Using PBE in VASP, I searched for the pressure at which the calculated band gap of Sc2AlIn3N6 (P1) equals 1.79 eV to within 0.01 eV. Calculations can be carried out only at the following settings: 0, 2.5, 5 and 7.5 GPa.

I began at 0 GPa and obtained 1.67 eV.

My first run, at an end of the range of settings, fell short of the target. With every remaining setting on one side of it, I continued with 2.5 GPa and obtained 1.73 eV.

A linear estimate from the last two runs places the target near 5.0 GPa. I therefore ran at 5 GPa, the closest setting available, and obtained 1.79 eV.

This is close enough to 1.79 eV to fall within the tolerance, so no further runs were needed.